I want the effective hole mass of AlB5N6 (P-62m) to come to 1.002 mₑ, within 0.010 mₑ, and I search for the strain along [1-100] under uniaxial stress that achieves this with PBE+D3(BJ) calculations in Quantum ESPRESSO 7.5. You can choose among -4.5, -3, -1.5 and 0 %, since these are the settings at which runs can be done.

At −3 %, the first result is 1.076 mₑ. This is too high, and one run does not tell me which way to go. So I make a second run at 0 %, which gives 0.925 mₑ. Drawing a straight line through the last two results, I expect the target near −1.5 %. I run the closest available setting, −1.5 %, and get 1.006 mₑ. Close enough: the search finishes here, after three runs in total.